### Identification of a crystal with a given band gap among crystals with the zinc-blende structure

Among 12 crystals with the zinc-blende structure, one is sought whose band gap equals 1.870 eV to within 0.080 eV. Candidates are calculated in turn with MS2, using GPAW. The crystal structures had previously been relaxed with PBEsol, and these calculations were made on the relaxed structures. As a guide, the table below gives the mean atomic mass, which is known for every candidate:

| candidate | mean atomic mass (u) |
|---|---|
| CdTe | 120.00 |
| MgSe | 51.64 |
| InSb | 118.29 |
| SiGe | 50.36 |
| TiGe | 60.25 |
| CdSe | 95.69 |
| CdS | 72.23 |
| GaN | 41.87 |
| InP | 72.90 |
| TaGe | 126.79 |
| GaP | 50.35 |
| GaSb | 95.74 |

Within crystals with the zinc-blende structure, earlier calculations show that a smaller band gap mostly accompanies a higher mean atomic mass. Candidates are chosen with this in mind.

The first calculation concerns TiGe, and the result is 0.195 eV.

Being too low, this result points to a crystal with a lower mean atomic mass. The choice falls on GaP (50.35 u), which yields 1.880 eV.

The search thus ends with this crystal, whose value matches the target of 1.870 eV within the tolerance.